## Finding the pressure that gives Cl (Cmce) the wanted minimum direct gap

Using VASP 6.6.1 with G0W0@HSE06, I looked for the pressure at which the minimum direct gap of Cl (Cmce) came to 6.474 eV, allowing a deviation of 0.060 eV. I used structures that had been relaxed beforehand with HSE06+D3. The set of settings open to calculation was 0, 1.5, 3 and 6 GPa, and nothing else.

My first run was at 0 GPa. It gave 7.062 eV. The result from the first run, made at an end setting, was too high. Because no setting existed past that end, the search could only continue in one direction, and 3 GPa gave 6.135 eV. A straight line through the last two runs reached the target at about 1.9 GPa. The nearest available setting was 1.5 GPa, which gave 6.434 eV. That was within the tolerance of the target, so the search stopped there.

Here are all the runs described above, in the order I ran them:

```
pressure (GPa)  minimum direct gap (eV)
0                                 7.062
3                                 6.135
1.5                               6.434
```